**Finding the pressure at which RbI (rock salt) reaches a given volume per atom**

I looked for the pressure at which the volume per atom of RbI (rock salt) comes to 45.40 Å³, within 0.50 Å³, using r2SCAN in VASP. The available settings for runs are 0, 1.5, 3 and 4.5 GPa, and no others.

The first setting is 0 GPa. The result is 50.74 Å³.

The value so far is too high. Since pressure lowers the volume per atom, the next run was 1.5 GPa, which gave 45.71 Å³. This lies within the tolerance of the target, which ends the search.